Searching among crystals that contain germanium for a target density

Among 14 crystals that contain germanium, one is sought with a density of 4.56 g/cm³, within 0.30 g/cm³. Since each density must be calculated with LDA in Quantum ESPRESSO 7.5, the candidates are taken one by one.

The mean atomic mass is already known for each candidate and is listed below.

| candidate | mean atomic mass (u) |
|---|---|
| BaAuSi2Ge (I4mm) | 92.62 |
| Hf2GeSnC2 (P3m1) | 95.39 |
| Pt6SiGe2 (P-62m) | 149.31 |
| HfGeO3 (cubic perovskite) | 59.82 |
| Ge2SiN4 (Pm) | 32.77 |
| ZrSiGeSnO8 (I-4m2) | 36.55 |
| TaNbGe (P3m1) | 115.50 |
| YRu2Ge2 (I4/mmm) | 87.26 |
| MnCrGe2 (Heusler) | 63.05 |
| SiGe3 (P-3m1) | 61.49 |
| SiGe5N8 (R-3m) | 35.95 |
| GeSiC2 (P-6m2) | 31.18 |
| In2Ge2O7 (Fd-3m) | 44.26 |
| GeC (wurtzite) | 42.32 |

In earlier results for crystals that contain germanium, the mean atomic mass and the density mostly rise together: a higher mean atomic mass goes with a higher density. This is used to select the next candidate. The search opens with MnCrGe2. Its density is 8.56 g/cm³. Too high. We move to a lower mean atomic mass and take GeSiC2, whose mean atomic mass is 31.18 u. The result is 3.62 g/cm³. The last two results indicate, by a linear estimate, a mean atomic mass of roughly 37.24 u. Among those left, ZrSiGeSnO8 with 36.55 u is nearest, and its result is 5.51 g/cm³. The result exceeds the target. The next candidate therefore has a lower mean atomic mass: Ge2SiN4 (32.77 u), which gives 4.74 g/cm³. Since this is within the tolerance, this crystal is the one that was looked for.